The question was which of 12 films that contain magnesium reaches an ionisation energy of 5.71 eV within 0.08 eV, and we answered it by calculating one candidate at a time with PBE in GPAW. The geometries used here come from earlier relaxations with PBEsol. The band gap of every candidate is available from earlier calculations and is collected here.

| candidate | crystal structure | film | band gap (eV) |
|---|---|---|---|
| MgSnO2(010) | P2_1/m | 3.5 Å | 1.71 |
| Li2MgPb(0001) | P6_3/mmc | 4.3 Å | 0.28 |
| Mg2Zn5Cd3O10(11-20) | – | 8 Å, Mg at the surface | 1.19 |
| Mg3P2(11-20) | P-3m1 | 12.4 Å | 0.97 |
| MgHfTiO5(001) | C2/m | 10.1 Å | 1.70 |
| Mg5Si5Bi2As8(11-20) | – | 10 Å, Bi at the surface | 0.26 |
| Mg3TeSeS(11-20) | P3m1 | 10.6 Å | 2.21 |
| KMgAs(11-20) | P6_3mc | 6.7 Å | 0.72 |
| Mg4TeSeS2(11-20) | P3m1 | 10.5 Å | 2.29 |
| MgGeSe3(11-20) | R3c | 9.9 Å | 0.98 |
| MgTiIn2N4(11-20) | P-6m2 | 8.8 Å | 0.41 |
| MgNb2O5(001) | Cmcm | 4.9 Å | 1.19 |

In earlier results for films that contain magnesium, the ionisation energy was mostly higher where the band gap was larger. The search uses this as a guide. A first calculation for Mg2Zn5Cd3O10(11-20) yields an ionisation energy of 5.59 eV. The value is below the target, and the next candidate therefore has a larger band gap. For MgHfTiO5(001), with 1.70 eV, the result is 5.69 eV. With this the target of 5.71 eV is met within the tolerance, and this crystal is the answer.